# Band gap as a selection criterion for crystals that contain oxygen

A crystal is sought among 11 crystals that contain oxygen whose band gap lies within 0.10 eV of 0.90 eV. The candidates are calculated in turn with SCAN, run in VASP. Before these calculations, the structures had been relaxed with a different method, PBE+D3(BJ).

The following table gives the known mean atomic mass of every candidate.

\begin{tabular}{lrr}
\hline
candidate & structure & mean atomic mass (u) \\
\hline
ZnO & P4\_2/mnm & 40.69 \\
ZnO & rock salt & 40.69 \\
VOF3 & Pnc2 & 24.79 \\
MgPbO2 & Amm2 & 65.88 \\
SnPbO2 & P4/nmm & 89.48 \\
SiCO4 & Cmmm & 17.35 \\
VOF3 & P-42\_1m & 24.79 \\
As2Te2O & P4/nmm & 84.21 \\
MgSnO2 & Amm2 & 43.75 \\
AgIO4 & I-42m & 49.79 \\
CuSnO2 & P4mm & 53.56 \\
\hline
\end{tabular}

For crystals that contain oxygen, earlier results suggest that a higher mean atomic mass usually comes with a smaller band gap, so the choice follows that trend.

The first candidate is ZnO (P4_2/mnm). Its band gap comes out as 1.10 eV. This is too high, so a crystal with a higher mean atomic mass is taken next: MgSnO2, with 43.75 u. It gives 0.92 eV. The search ends here after two runs: this crystal meets the target.